The search looks among 9 sheets that contain molybdenum for one with an ionisation energy of 5.31 eV, within 0.10 eV. Each candidate is calculated in turn with r2SCAN+rVV10 in VASP 6.6.1.

The table lists the candidates with their band gap. The values come from earlier calculations.

```
candidate          form  band gap (eV)
CoMoTeO6   single layer            1.7
WMoTe3Se       2 layers            1.2
CdMoTeO6       2 layers            3.4
MoSe2          3 layers            1.2
MoO3           3 layers            2.3
ZnMoO4         2 layers            3.1
MoTe2          2 layers            1.1
WMoSe4     single layer            1.6
MoTe4Br    single layer            1.3
```

The search was guided by earlier results for sheets that contain molybdenum. In these, the ionisation energy is mostly higher where the band gap is larger. The first calculation, for MoO3, gives 8.89 eV. The result is too high. The next crystal, MoTe2, has a smaller band gap of 1.1 eV. It yields 5.04 eV. The value is too low. The search moves to a larger band gap. MoTe4Br, with 1.3 eV, gives 5.30 eV. This is the crystal that was looked for. No further crystals were checked.